At what share of Ti replaced by Nb does the lattice parameter a of TiC (rock salt) come to 3.182 Å, within 0.006 Å? To find out, we ran SevenNet-0 calculations in SevenNet at several settings. Only the settings 0, 33.3, 66.7 and 100 % are available for runs, so the search is limited to these.

The search begins at 66.7 %, where the value is 3.148 Å. That is below the target. To see which way the value moves, we also ran at 33.3 % and obtained 3.109 Å. Fitting a straight line through the two most recent results gives about 96 %, and the nearest setting, 100 %, yields 3.185 Å. The result is within the tolerance, which completes the search after three runs.